The task is to find, among 13 films with (110) faces that contain sulfur, one with an electron affinity within 0.100 eV of 3.517 eV. Each candidate requires a separate PBE calculation in VASP 6.6.1. The table lists the band gap of each candidate as obtained in earlier calculations.

| candidate | crystal structure | film | band gap (eV) |
|---|---|---|---|
| Pb3SeS2(110) | I4/mmm | 12.2 Å | 1.15 |
| LiGaS2(110) | I-42d | 10.0 Å | 2.73 |
| SnS2(110) | Fd-3m | 5.3 Å | 1.17 |
| PbSnS2(110) | Pmc2_1 | 5.9 Å | 1.17 |
| Ba2S3(110) | I4_1md | 6.5 Å | 1.70 |
| Pb2SeS(110) | P4mm | 12.3 Å | 1.21 |
| Sn2TeS3(110) | Imm2 | 10.9 Å | 0.16 |
| Ga2Ag2TeS3(110) | – | 8 Å, Te at the surface | 1.67 |
| SnSeS(110) | Imma | 13.5 Å | 0.48 |
| TiSnS4(110) | Imma | 5.1 Å | 0.88 |
| TaAgS3(110) | Cmcm | 9.9 Å | 0.24 |
| Pb2TeS(110) | P4/mmm | 9.5 Å | 0.32 |
| CaSO4(110) | F-43m | 9.1 Å | 3.99 |

Among films with (110) faces that contain sulfur, a larger band gap has in earlier results mostly gone with a smaller electron affinity. The choice of candidates follows this rule.

The first candidate is CaSO4(110), with an electron affinity of 2.630 eV.

Too low. Next: LiGaS2(110), with a smaller band gap (2.73 eV). Result: 3.574 eV.

With this result the crystal matches the target of 3.517 eV within the tolerance, and the search stops.